Searching crystals that contain rubidium for a given elastic constant C12

For 11 crystals that contain rubidium I look for an elastic constant C12 of 33 GPa, allowing 2 GPa. The elastic constant C12 is calculated in MACE with MACE-MPA-0, one candidate after another.

Earlier calculations give the following values of mean nearest-neighbour distance for the candidates.

| candidate | mean nearest-neighbour distance (Å) |
|---|---|
| RbScPBr (R3m) | 2.890 |
| Rb3LiO2 (Pn-3m) | 2.858 |
| Rb2KTa2NbO9 (P3m1) | 2.111 |
| RbLiBi2O6 (R3) | 2.186 |
| RbKSn2O3 (R-3m) | 2.379 |
| Rb4VS4 (P-43m) | 2.725 |
| RbAlCuN2 (P-4m2) | 2.192 |
| RbAsO3 (cubic perovskite) | 2.126 |
| RbMg4As2P (P4/mmm) | 2.780 |
| RbMnCuN2 (P-4m2) | 2.180 |
| Rb2SnBr6 (Fm-3m) | 2.931 |

In earlier results for crystals that contain rubidium, crystals with a larger mean nearest-neighbour distance mostly had a lower elastic constant C12. I rely on this when picking the next candidate.

The first candidate is Rb4VS4, and its elastic constant C12 comes out as 2 GPa.

The result stays under the target, so the next candidate should have a smaller mean nearest-neighbour distance. For RbAlCuN2, with 2.192 Å, I get 30 GPa.

A linear estimate from the last two results places the target near a mean nearest-neighbour distance of 2.135 Å. The closest remaining candidate is RbAsO3 (2.126 Å). It gives 57 GPa.

The linear estimate through the last two points is a mean nearest-neighbour distance of 2.185 Å. The nearest candidate still open is RbLiBi2O6, with 2.186 Å. The result is 34 GPa.

This is the crystal I was looking for.